**LaMnZn2 (P4/mmm): finding the right biaxial strain in the (001) plane for a target mean nearest-neighbour distance**

This search looks for the biaxial strain in the (001) plane that brings the mean nearest-neighbour distance of LaMnZn2 (P4/mmm) to 2.7478 Å (tolerance 0.0020 Å). Calculations use PBEsol in the unnamed code. The available settings are limited to -2.25, -1.5, -0.75 and 0 %, and the answer must be sought among these.

The first run, at 0 %, gives 2.7608 Å. With the value too high and knowing that stretching a crystal usually moves its atoms apart, we step over to −1.5 %. That run gives 2.7364 Å. A straight line through the last two runs hits the target at about −0.80 %. The nearest available setting is −0.75 %, which gives 2.7484 Å. Close enough to 2.7478 Å, so we're done.